The minimum optical phonon frequency of Ba2NF (P-3m1) as a function of biaxial strain in the (0001) plane

For Ba2NF (P-3m1), the minimum optical phonon frequency depends on the biaxial strain in the (0001) plane. We look for the setting that gives 71.00 cm⁻¹, within 1.00 cm⁻¹, using PBE in Quantum ESPRESSO. Runs can only be made at 0, +1.5, +3 and +4.5 %.

The first run, at +4.5 %, gives 19.19 cm⁻¹. The opening run, at one extreme of the settings, fell short of the target. Because of this, only settings on one side are left. We try +3 % next and obtain 56.12 cm⁻¹. We moved in the right direction, but not far enough. So we continue to +1.5 %, which gives 70.75 cm⁻¹. The result lies within the tolerance, so no further runs are needed.